## Finding the shear strain between [1-100] and [0001] that gives Zr3HfCN3 (P3m1) a target mean nearest-neighbour distance

At which shear strain between [1-100] and [0001] does the mean nearest-neighbour distance of Zr3HfCN3 (P3m1) reach 2.2494 Å, within 0.0008 Å? Calculations with PBEsol in VASP answer this. The available settings are 0, +0.75, +1.5 and +2.25 %. Runs at other settings are not possible.

At 0 %, the first calculation gives 2.2650 Å.

The first run was made at an end of the range, and its value exceeds the target. This leaves settings on one side only, and +1.5 %, run next, gives 2.2546 Å.

Drawing a straight line through the last two runs puts the target at about +2.25 %. The run at +2.25 %, nearest to it, gives 2.2493 Å.

That is close enough to 2.2494 Å, and no further runs are made.